This memo tracks a search on BaSrTi2O6 (P4mm). The biaxial strain in the (001) plane is varied until the band gap is 1.89 eV within 0.01 eV. All runs use PBE in the unnamed code. Runs are possible at -1.6, -0.8, 0, +0.8 and +1.6 % only.

Run 1 at +0.8 % gives 1.84 eV.

The result falls short. A second setting is needed to see the slope. At 0 % we get 1.86 eV.

Right direction, too small a step. We go on to −0.8 %. Result: 1.89 eV.

This falls within the tolerance, and the search is done.